Using PET-OMat-S calculations in UPET 0.3.1, one crystal at a time, we look among 15 crystals that contain lithium for a Debye temperature of 240 K, within 20 K.

Earlier calculations give the volume per atom of each candidate, as listed in the table below.

```
candidate,structure,volume per atom (Å³)
Li2ZrWO6,R3,11.109
Na3LiGe8N12,Cm,12.335
LiCdN,half-Heusler,13.061
NaLi2As,Heusler,16.642
Li3CoF6,R-3,10.246
NaLiGa8,C2/m,20.112
Li4Mg3Bi,Im-3m,20.444
LiGaTe2,R3m,30.786
LiNdMgHg,F-43m,24.256
LiCu2H6,P321,7.090
Li2NiCuO4,I-4m2,8.655
LiPSe2,Cc,21.965
Li2WSnO6,R3,10.860
BaCaLi2Sb2,P-3m1,28.216
Li3AuCl4,I4/mmm,19.119
```

Earlier results for crystals that contain lithium show that volume per atom and Debye temperature mostly move in opposite directions, so that a larger volume per atom tends to go with a smaller value of Debye temperature. We use this to guide the choice among the candidates. For NaLi2As, our first candidate, the result is 378 K. We are above the target and therefore move to a larger volume per atom. For LiPSe2, at 21.965 Å³, we find 235 K. We have therefore found the crystal we were looking for, after two runs in total.